# MgZn2 (cubic Laves): matching a target volume per atom through the biaxial strain in the (001) plane

Our goal was a volume per atom of 15.78 Å³, within 0.03 Å³, for MgZn2 (cubic Laves). The question was which biaxial strain in the (001) plane gave this, and we found out by calculation with r2SCAN in VASP. We restricted ourselves to -3, -2, -1 and 0 %, because no calculations could be carried out at any other setting.

Our first run was at 0 %. It gave 16.02 Å³.

We were too high at this stage. Since stretching a crystal usually gives it more volume, we moved to −1 %, on the side that should correct this. That run gave 15.80 Å³.

Since this was close enough to the target of 15.78 Å³, no further runs were needed.